## Finding the pressure that gives BeSO4 (I-4) the required band gap

Target: a band gap of 7.02 eV for BeSO4 (I-4), within 0.02 eV. Setting varied: pressure. Method: PBEsol in Quantum ESPRESSO. Before these calculations, all structures had been relaxed with PBE. Keep in mind that the calculations are available at 0, 2, 4, 6 and 8 GPa and at no other settings.

At 0 GPa, the result is 6.92 eV.

Starting from an extreme setting, the first result was too low. Settings on that side are exhausted by definition, so we move inward to 4 GPa. The result there is 7.12 eV.

Fitting a straight line to the last two runs gives about 2.0 GPa. The nearest available setting, 2 GPa, yields 7.03 eV.

That meets the target within the tolerance, which ends the search after three runs.